Search over pressure for a wanted minimum direct gap of ZrHfCl8 (P2)

The question addressed is which pressure gives ZrHfCl8 (P2) a minimum direct gap of 3.41 eV to within 0.03 eV. The answer comes from a series of PBE+D3(BJ) calculations in VASP. Runs are possible only at the following settings: 0, 2, 4 and 8 GPa.

A first calculation at 8 GPa yields 3.03 eV. With the starting setting at the edge of what is available and its result below the target, the search can only proceed in one direction. It moves to 2 GPa, where the calculation returns 3.41 eV. This result lies within the tolerance around the target of 3.41 eV, so the search stops here after two runs.